## Search for a target shear modulus among crystals that contain magnesium

Using MACE-MPA-0 in MACE 0.3.16, the shear modulus is calculated for candidates from a set of 10 crystals that contain magnesium, one after another, until one reaches 40.62 GPa within 1.00 GPa. The following table summarizes the formation energy of the candidates, as obtained in earlier calculations.

| candidate | formation energy (eV/atom) |
|---|---|
| Mg4ZnS5 (I4/m) | -1.241 |
| MgNi2Te3 (P6_322) | -0.252 |
| Mg3Cu5SeS7 (P3m1) | -0.582 |
| Mg2Al3GaO8 (C2/m) | -2.874 |
| Mg2SiSn2O8 (C2/m) | -2.224 |
| CaMgO4 (P2_1/c) | -1.959 |
| MgZn3Se2S2 (Cmm2) | -0.890 |
| MgZn2Se3 (P-3m1) | -0.689 |
| Mg7ZnSe8 (Cmmm) | -1.139 |
| Mg3Zn2Se5 (Immm) | -0.909 |

In earlier results for crystals that contain magnesium, those with a higher formation energy mostly had a lower shear modulus. The search relies on this trend when choosing candidates.

The first calculation is made for Mg2Al3GaO8 and yields 108.44 GPa.

The result lies above the target, so the search turns to MgZn2Se3, whose formation energy of -0.689 eV/atom is higher. Its calculated value is 35.35 GPa.

A linear estimate from the last two results suggests a formation energy of roughly -0.847 eV/atom. The closest remaining candidate is MgZn3Se2S2 (-0.890 eV/atom), which yields 25.59 GPa.

With MgZn3Se2S2, the result moves away from the target rather than toward it. The formation energy is evidently not all that counts, and further candidates are needed. Because the last result is too low, the search moves to a crystal with a lower formation energy, namely Mg4ZnS5 (-1.241 eV/atom). The result is 46.26 GPa.

From the last two results, a linear estimate puts the target at a formation energy of about -1.145 eV/atom. The best match among the remaining candidates is Mg7ZnSe8, with -1.139 eV/atom. It gives 39.94 GPa.

This crystal meets the target of 40.62 GPa within the tolerance, and the search ends after five runs.